Here 13 crystals that contain titanium are searched for a density of 9.3 g/cm³, within 0.1 g/cm³, with one candidate at a time calculated by SevenNet-l3i5+D3(BJ) in SevenNet. For every candidate the mean atomic mass is already known, as listed below.

| candidate | mean atomic mass (u) |
|---|---|
| TiZn2SnO6 (R3) | 39 |
| HfTiPb2O6 (Fm-3m) | 74 |
| Ti2GeSnO8 (Immm) | 35 |
| BaSrTi2O6 (Pmm2) | 42 |
| BaCaTi2O6 (Amm2) | 37 |
| MgTi2O5 (Cmcm) | 25 |
| BaTi2PbO6 (Amm2) | 54 |
| Ti2SnPb3O9 (Cm) | 65 |
| TiSnO3 (cubic perovskite) | 43 |
| BaCaTi2O6 (R3m) | 37 |
| HfTiO4 (P2_1/c) | 48 |
| Y4HfTi3O14 (R-3m) | 41 |
| BaTi2PbO6 (Imm2) | 54 |

For crystals that contain titanium, earlier results indicate that the density is mostly higher where the mean atomic mass is higher. The search uses this as a guide.

1. The first candidate is BaTi2PbO6 (Amm2), and its density comes out as 6.9 g/cm³.
2. Next, because the value is too low, comes HfTiPb2O6, whose mean atomic mass of 74 u is higher. Its result is 9.3 g/cm³.

The crystal thus meets the target within the tolerance, and the search ended.